A screen of crystals that contain cadmium by band gap

The question here is which of 9 crystals that contain cadmium reaches a band gap of 0.31 eV, give or take 0.05 eV. We calculated the band gap one candidate at a time, using PW91 in VASP. The structures we used were relaxed beforehand with a different method, PBEsol. For every candidate the mean atomic mass is already known, and we list it here.

```
candidate          mean atomic mass (u)
ZnCdSeS (R3m)                     72.21
CdHg4S5 (I-4m2)                  107.51
CdSO4 (Pmn2_1)                    34.74
Cd7Pd (Pmm2)                     111.66
Zn5CdTe5O (P3m1)                  91.11
Cd10Te8SeS (Pm)                  112.80
Zn5CdTe5Se (P3m1)                 96.36
Zn5CdTe5S (P3m1)                  92.45
ZnCd3Se4 (P3m1)                   89.81
```

Previous results for crystals that contain cadmium suggest that the mean atomic mass and the band gap tend to move in opposite directions: a higher mean atomic mass mostly means a smaller band gap. We let this guide our choice.

We started with ZnCdSeS, which gives 1.20 eV. This is too high, so next we tried a crystal with a higher mean atomic mass: Zn5CdTe5S, whose mean atomic mass is 92.45 u. It gives 0.32 eV. That is close enough, so this is the one.